Problem: from 16 crystals of space group P4mm, find a crystal with a density of 4.42 g/cm³ (tolerance 0.20 g/cm³). The density is computed with r2SCAN in VASP for one candidate at a time. Known mean atomic masses of the candidates:

| candidate | mean atomic mass (u) |
|---|---|
| ZrSnO3 | 52 |
| TiGeO3 | 34 |
| Nb2Cr2CN | 53 |
| BaSn2AsP | 96 |
| MnFe2Ni | 56 |
| CoPdPtSi3 | 74 |
| WMoSi3Ge | 73 |
| NaSr2SiCl | 52 |
| TiTaNbCo9 | 71 |
| NaSn2BiO6 | 57 |
| TiNbCN | 42 |
| Mg2ZnHgO4 | 47 |
| BeSn2Pb2Te5 | 130 |
| Al2NiCu | 44 |
| Ti2Nb2CN3 | 42 |
| Cu3Se2 | 70 |

Earlier results for crystals of space group P4mm show that those with a higher mean atomic mass mostly have a higher density. This guides the choice of candidates. The calculation for NaSn2BiO6, the first candidate, gives a density of 6.95 g/cm³. This is too high, so a crystal with a lower mean atomic mass is taken next: TiGeO3, with 34 u. It gives 4.45 g/cm³. This matches the target of 4.42 g/cm³ within the tolerance. The crystal sought has been found.